The search covers 9 silicon vacancies, with a defect formation energy of 1.98 eV, within 0.04 eV, as the aim. One candidate at a time is calculated with SevenNet-0 in SevenNet 0.13.0. The following table gives, for each candidate, the outward shift of the neighbours obtained in earlier calculations.

| candidate | crystal structure | defect | mean outward shift of neighbours (Å) |
|---|---|---|---|
| Si2GeSn3N8 | Pm | Si vacancy (site 2 of 2), cell of 27 atoms | 0.2 |
| Si7Ge | P-43m | Si vacancy (next to 1 Ge and 3 Si), cell of 31 atoms | −0.2 |
| Si9Ge5 | C2 | Si vacancy (site 2 of 5), cell of 27 atoms | −0.2 |
| LaSi | Pnma | Si vacancy, cell of 31 atoms | 0.1 |
| Mg2Si | antifluorite | Si vacancy, cell of 47 atoms | 0.0 |
| SiGe5 | P3m1 | Si vacancy, cell of 23 atoms | −0.5 |
| Si3Ge | R3m | Si vacancy (next to 3 Ge and 1 Si), cell of 27 atoms | −0.2 |
| SrSi2 | R-3m | Si vacancy, cell of 35 atoms | 0.1 |
| Si5Sn | P-1 | Si vacancy (site 5 of 5), cell of 23 atoms | −0.6 |

Since earlier results for silicon vacancies mostly pair a larger outward shift of the neighbours with a higher defect formation energy, the search is steered accordingly.

The first candidate is the Si vacancy in Si5Sn, with a defect formation energy of 0.87 eV. The result is too low, which points to a larger outward shift of the neighbours. The next candidate is therefore the Si vacancy in Si7Ge, with an outward shift of the neighbours of −0.2 Å, and it gives 1.98 eV. This crystal is therefore the one sought, found after two runs.